The search covers 10 point defects in crystals that contain carbon. Target: a change in volume per atom of 3.343 %, tolerance 0.200 %. Each candidate is calculated separately with PBE in VASP. Distance to the site's neighbours for each candidate, from earlier calculations:

| candidate | crystal structure | defect | mean distance to neighbours (Å) |
|---|---|---|---|
| Hf2CN | R-3m | S-doped, cell of 28 atoms | 2.4759 |
| ZrHf4CN4 | R3m | 6.25% As | 2.4967 |
| Nb2C | CdI2 type | N-doped, cell of 27 atoms | 2.1925 |
| K2PtC2 | P-3m1 | 16.7% Au, +2% biaxial strain in the (0001) plane | 1.9924 |
| Ti2GeC | P6_3/mmc | Mo-doped, cell of 32 atoms | 2.1334 |
| Hf5Al2C3 | R-3m | 6.67% Ta | 2.3060 |
| Zr2CN | R-3m | 25% B | 2.3498 |
| SnGeSiC | P3m1 | 25% B | 1.9787 |
| Si4Ge3C | P-43m | Al-doped, cell of 32 atoms | 2.0797 |
| MoSiC2 | P3m1 | B-doped, cell of 32 atoms | 1.7639 |

The choice of candidate follows a trend seen in earlier results for point defects in crystals that contain carbon. There, a larger distance to the site's neighbours mostly comes with a larger change in volume per atom.

1. Starting with Hf5Al2C3 with 6.67% Ta, the calculated change in volume per atom is -1.011 %.
2. To raise the value, a crystal with a larger distance to the site's neighbours is taken: ZrHf4CN4 with 6.25% As, at 2.4967 Å. Its result is 3.314 %.

This crystal meets the target of 3.343 % within tolerance. The search ends after two runs.